Searching crystals that contain selenium for a target maximum atomic spin moment

Which of these 9 crystals that contain selenium has a maximum atomic spin moment of 3.44 μB, to within 0.07 μB? We find out by calculating candidates one after another with LDA in VASP. The crystal structures had been relaxed beforehand with PBE.

The density of states near the Fermi level for each candidate is already known from earlier calculations:

```
candidate	DOS within 0.2 eV of the Fermi level (states/eV per atom)
TaVSe5 (I4mm)	0.717
MnCdTeSe (P3m1)	0.474
BaCoSeO (Cmcm)	0.720
Mn2Bi2Se2O3 (I4/mmm)	0.431
TiCrSe3 (R3c)	0.634
Cs2Mn3SeN2 (P6/mmm)	0.600
MnNiTeSe (P3m1)	0.588
MnCrSe2 (Imm2)	0.677
MnZnTeSe (P3m1)	0.519
```

Earlier work on crystals that contain selenium gives a useful rule of thumb: higher density of states near the Fermi level, mostly smaller maximum atomic spin moment. That is what steers the next pick.

Our first run is on MnZnTeSe, which gives 4.01 μB. Since the value is too high, we try MnNiTeSe, which has a higher density of states near the Fermi level of 0.588 states/eV per atom. Result: 3.45 μB. The search is done, since this crystal is the match. Total: two runs.